The question is what share of S replaced by Se brings the formation energy of PbS2 (Fd-3m) to 0.0363 eV/atom, give or take 0.0030 eV/atom. It is settled by HSE06 calculations in the unnamed plane-wave code. Runs are possible only at 0, 37.5, 62.5, 75 and 100 %.

A first run is made at 100 %. It gives −0.0187 eV/atom. 62.5 % comes next and gives 0.0033 eV/atom. The opening run, made at the end of the range, came out too low, which left only one direction to search.

A straight line through the last two runs reaches the target at about 6 %. The nearest available setting, 0 %, gives 0.0356 eV/atom. That meets the target of 0.0363 eV/atom within the tolerance, so no further runs are needed.